Our target is a maximum zone-centre phonon frequency without LO shift of 265 cm⁻¹, within 20 cm⁻¹, among 15 crystals that contain gallium. Candidates are calculated one at a time with PET-MAD-S 1.6 in UPET. The table below gives the mean atomic mass of each candidate, which is known beforehand.

```
candidate,structure,mean atomic mass (u)
AlGaBSb3,P3m1,79
AlGaTe3,C2/m,96
Ga3As2P,P3m1,65
NaGaF4,R-3m,28
Sc3Ga2InN6,C2,39
Ga7AsP6,R3m,53
Al3GaB2N6,P3m1,21
La2ZnGaAg4,R-3m,106
Al2GaAs3,Imm2,58
NaGaS2,I-42d,39
AlGaBP3,P3m1,33
Be3GaBi2P,P-6m2,78
Al2Ga2InN5,Imm2,38
V2Ga,I4/mmm,57
GaSb,wurtzite,96
```

Earlier work on crystals that contain gallium shows that their mean atomic mass and maximum zone-centre phonon frequency without LO shift mostly move in opposite directions: a higher mean atomic mass tends to mean a lower maximum zone-centre phonon frequency without LO shift. This informs our choice.

For Al2Ga2InN5, the first candidate, we obtain 767 cm⁻¹. The value lies above the target, so we move to AlGaTe3, whose higher mean atomic mass of 96 u should help. It gives 279 cm⁻¹. This meets the target of 265 cm⁻¹ within the tolerance, so the search ends with this crystal.